**Search over share of P replaced by N for a target lattice parameter c of Ga4AsP3 (Amm2)**

The aim was to find the share of P replaced by N that brings the lattice parameter c of Ga4AsP3 (Amm2) to 9.909 Å, within 0.060 Å. I calculated it with MACE-MPA-0 in MACE. The answer has to come from runs at 0, 33.3, 66.7, 83.3 and 100 %, as I cannot run at any other setting.

At 83.3 %, the first run gives 10.267 Å. The value is too high. With a single run the direction is not yet clear, so I tried 33.3 % next, which gives 10.721 Å. That moved away from the target, so the next run was on the other side, at 100 %. The result is 9.937 Å. I accepted this value, since it lies within the tolerance, and made no further runs.